For ZnSnO3 (R-3), a maximum gap near the Fermi level of 1.38 eV is wanted, within 0.01 eV. The share of Sn replaced by Ta that gives it is found from WC calculations in SIESTA 5.4.2. The runs are limited to 0, 7.14, 12.5 and 25 %.

The search is started at 12.5 %. The result is 1.34 eV.
The value is too low. Which way to go cannot be told from one run. A second run at 7.14 % gives 1.29 eV.
The last change moved away from the target. So 25 % is tried instead. The result is 1.38 eV.
This is within the tolerance, and the search ends.